We want to know at which isotropic strain the shortest interatomic distance of CdTe (zinc blende) reaches 2.909 Å, within 0.004 Å. We answer this with r2SCAN calculations in the unnamed plane-wave code. Runs are available at 0, +0.5, +1, +1.5, +2, +2.5 and +3 % and at no other settings.

Starting at 0 %, we get a result of 2.840 Å. The value obtained so far is too low. Since stretching the lattice lengthens the bonds, the next run uses +1.5 %, which gives 2.882 Å. The linear estimate from the last two runs is about +2.46 %. The nearest setting we can use is +2.5 %, and it gives 2.911 Å. With this result inside the tolerance, we stop after three runs.

All runs discussed so far are collected in the following table, in the order they were carried out.

```
strain (%)  shortest distance (Å)
0                           2.840
1.5                         2.882
2.5                         2.911
```